**Locating a chosen formation energy within crystals of space group Cc**

Among 14 crystals of space group Cc, I searched for one whose formation energy equals −1.2606 eV/atom to within 0.0500 eV/atom, using PBEsol calculations in VASP 6.6.1, one candidate at a time. Earlier calculations provide the volume per atom for each candidate, as listed in the following table.

| candidate | volume per atom (Å³) |
|---|---|
| AlInSe3 | 26.71 |
| AlGaTeSeS | 26.47 |
| SiCO4 | 10.46 |
| AlGaInSb3 | 30.68 |
| Al3Sb2As | 27.02 |
| Al3BP4 | 17.96 |
| SnCO4 | 11.99 |
| LiAgCO3 | 11.06 |
| AlIn2P3 | 23.57 |
| TaNbSb2 | 20.68 |
| GeCO4 | 11.05 |
| TiGeN2O | 15.41 |
| Na4SnO3 | 16.66 |
| Cu2GeS3 | 17.94 |

For crystals of space group Cc, earlier calculations show that the formation energy mostly rises with the volume per atom: a larger volume per atom usually comes with a higher formation energy. This guided my choice.

For the first candidate, Al3BP4, the calculation gives −0.3870 eV/atom.

Because this is too high, I picked SiCO4 next, with a smaller volume per atom (10.46 Å³). The calculation yields −1.9013 eV/atom.

A linear estimate from the last two points gives a volume per atom of about 13.63 Å³, so I chose SnCO4, whose volume per atom of 11.99 Å³ is the nearest among the remaining candidates. This gives −1.2603 eV/atom.

This crystal is therefore the one I was looking for.